## Finding a crystal with a chosen density among crystals of space group C2

Which of 9 crystals of space group C2 has a density of 7.72 g/cm³, within 0.20 g/cm³? To find out, I calculated the density with PBE in Quantum ESPRESSO 7.5 for one candidate after another.

I already had the mean atomic mass of each candidate. The list follows.

| candidate | mean atomic mass (u) |
|---|---|
| Zr6Hf2C3N5 | 63 |
| Cs2VBiO4 | 74 |
| Li2AlInW4O16 | 48 |
| V3Al3Bi2Sb | 86 |
| TiSi3O8 | 22 |
| HfSiGe2O8 | 40 |
| KLiTaNbO6 | 42 |
| Y2Sc2AlInN6 | 41 |
| Na2BiSbO4 | 55 |

Earlier results show that, among crystals of space group C2, a higher mean atomic mass mostly goes with a higher density. This guided which candidate I tried next.

1. The search began with HfSiGe2O8, which gave a density of 3.68 g/cm³.
2. Since the result was too low, the next candidate needed a higher mean atomic mass. I chose Cs2VBiO4, with 74 u, and got 4.81 g/cm³.
3. That is too low, so I moved to a crystal with a higher mean atomic mass: V3Al3Bi2Sb, at 86 u. It gave 7.84 g/cm³.

That matches the target of 7.72 g/cm³ within the tolerance, which makes this crystal the one sought. The search took three runs.